Goal: find the pressure at which SiSnC3 (R3m) has a band gap of 0.460 eV, within 0.005 eV. We use LDA calculations in VASP. Values are available at 0, 4, 8 and 12 GPa. Other settings have no entries.

Run 1 is at 0 GPa. The result is 0.335 eV. The first run used a setting at one end of the range. Its result was too low. Only settings on one side are left. The next run uses 8 GPa and gives 0.446 eV. Moving further in the same direction, we run at 12 GPa. This gives 0.459 eV. That is within the tolerance. In total the search took three runs.